The task is to find which of 14 crystals of space group R3m has a mean nearest-neighbour distance of 2.660 Å, within 0.030 Å. We calculate the mean nearest-neighbour distance one candidate at a time with PBEsol in VASP. Each candidate's mean atomic mass is already known and appears below.

| candidate | mean atomic mass (u) |
|---|---|
| Ga2In5N7 | 57.97 |
| GaInCd3O6 | 56.16 |
| Mg5SeS4 | 32.87 |
| LiInPI | 69.91 |
| Ta2Nb3V2C7 | 59.04 |
| Mg3Hg2SeS4 | 68.13 |
| Cd2Pb2TeS3 | 107.88 |
| VCu3SeS3 | 52.09 |
| B5As4N | 36.77 |
| Zr2Hf3Si4N | 84.43 |
| LaLuCO | 85.47 |
| Na2Li2SeO | 25.81 |
| Ga4InSbAs4 | 81.52 |
| SnPb3Se4 | 132.02 |

Among crystals of space group R3m, those with a higher mean atomic mass mostly have a larger mean nearest-neighbour distance, according to earlier results. We use this to choose the next candidate.

Starting with Zr2Hf3Si4N, we obtain 2.547 Å.

The result falls short of the target. We move to a higher mean atomic mass and take LaLuCO (85.47 u), which yields 2.453 Å.

Contrary to the guiding rule, LaLuCO lands further from the target. The mean atomic mass does not decide the outcome alone, and we go on. To raise the value, we pick a crystal with a higher mean atomic mass, Cd2Pb2TeS3 at 107.88 u. It gives 2.679 Å.

This crystal satisfies the target of 2.660 Å within the tolerance, and the search closes after three runs.